The lattice parameter c of CoNiRuSi6 (Imm2) is to be brought to 11.4126 Å, within 0.0090 Å, by a suitable choice of pressure. The calculations use r2SCAN in VASP. For this question the available settings are 0, 3, 6 and 9 GPa. No other values can be computed.

The result of the first run, at 0 GPa, is 11.4757 Å.

Here the value is too high, and pressure usually shortens the lattice parameters. This points to 6 GPa as the next setting, which yields 11.3515 Å.

A linear estimate from the last two results places the target near 3.0 GPa, so the next run is at 3 GPa, the closest setting. It gives 11.4137 Å.

The target, 11.4126 Å, is reached within the tolerance, so the search ends.